Of 14 crystals of three elements, the one whose transverse speed of sound equals 3.07 km/s to within 0.09 km/s is to be identified. Calculations are done singly, with MACE-MPA-0 using MACE.

Earlier calculations provide the mean nearest-neighbour distance for every candidate, as given in the following table.

| candidate | structure | mean nearest-neighbour distance (Å) |
|---|---|---|
| HfNb5N6 | C2/m | 2.20 |
| ZrCr4N5 | R-3m | 2.09 |
| Al2CO | P-4m2 | 1.93 |
| InCuPt2 | P4/mmm | 2.79 |
| Th2Au3Pd | P-6m2 | 2.92 |
| Ni6Si2Ge | P-62m | 2.37 |
| WSi3O8 | C2 | 1.65 |
| NbVN2 | Imm2 | 2.14 |
| GaIn6P7 | R3 | 2.52 |
| YAsO3 | R3m | 1.90 |
| Ni3PdSi8 | Cmmm | 2.37 |
| Fe2Pd3Pt2 | I4/mmm | 2.67 |
| Co2Ni3Si10 | I4/mmm | 2.33 |
| Zr3HfN4 | Cmmm | 2.27 |

Earlier results for crystals of three elements show that those with a larger mean nearest-neighbour distance mostly have a lower transverse speed of sound. This trend guides the choice of candidates here.

1. Starting with Fe2Pd3Pt2, the result was 2.04 km/s.
2. The result falls short of the target. The next candidate is therefore Co2Ni3Si10, whose mean nearest-neighbour distance is smaller at 2.33 Å. Its result was 3.62 km/s.
3. A linear estimate from the last two results placed the target at a mean nearest-neighbour distance of about 2.45 Å. The nearest candidate left was GaIn6P7 (2.52 Å), which gave 2.59 km/s.
4. Too low. Following the rule of thumb, Ni6Si2Ge was chosen next for its smaller mean nearest-neighbour distance of 2.37 Å, and it gave 3.11 km/s.

This identifies the crystal in question, and no further candidates were examined.